The task is to find the biaxial strain in the (001) plane at which Cu2HgGeS4 (I-42m) has a mean nearest-neighbour distance of 2.3094 Å, within 0.0004 Å. For this, calculations are made with SevenNet-0+D3(BJ) in SevenNet. For this question, the settings at which runs can be carried out are 0, +0.75, +1.5 and +2.25 %, and no others.

The search is started at 0 %, where 2.3013 Å is obtained. A value that is too low has been obtained. As stretching a crystal usually moves its atoms apart, the next run is made at +1.5 %. This run yields 2.3065 Å. If a straight line is drawn through the last two results, the target is reached at about +2.34 %. The run is made at the nearest available setting, +2.25 %, and gives 2.3094 Å. The result is close enough to the target, 2.3094 Å, and no further runs are needed. In total, three runs were made.